HSE06 calculations in VASP are used to identify, among 15 crystals that contain manganese, a crystal whose band gap equals 4.339 eV within 0.200 eV. One candidate is calculated at a time. Structural relaxation was performed separately, using PBEsol, before the properties were computed.

The table below lists the previously known mean atomic mass of each candidate.

```
candidate     structure  mean atomic mass (u)
MgMnCd2S4            Pm                  54.0
CaLa2MnO6           R-3                  46.9
MnIn2AgSe2S2       Fmm2                  76.8
CaMnAsF          P4/nmm                  47.2
BaMnAsF          P4/nmm                  71.5
MnSe          NiAs type                  67.0
MnCuO2              P-1                  37.6
Mn3SnN            Pm-3m                  59.5
Mn2FeC6N6         P-31m                  21.5
Mn3TlTe3         P6_3/m                 107.4
HfTiMn2O6            R3                  43.2
MnZnS2               Cm                  46.1
MnAl4HgSe8        F-43m                  71.1
Sr2TiMnO6         Fm-3m                  37.4
CaMn2P2           P-3m1                  42.4
```

In previous results for crystals that contain manganese, the mean atomic mass and the band gap tend to move in opposite directions, so a higher mean atomic mass is taken to indicate a smaller band gap when candidates are selected. A value of 2.526 eV is obtained for MgMnCd2S4, the first candidate. As the result is too low, Sr2TiMnO6 is calculated next, its mean atomic mass of 37.4 u being lower. It yields 2.522 eV. The value obtained for Sr2TiMnO6 does not follow the expected trend, suggesting that factors other than mean atomic mass play a role. Further candidates are calculated. A lower mean atomic mass is sought next because the value is too low, and Mn2FeC6N6, with a mean atomic mass of 21.5 u, gives 4.529 eV. This crystal is therefore the one sought, and the search was ended after three runs.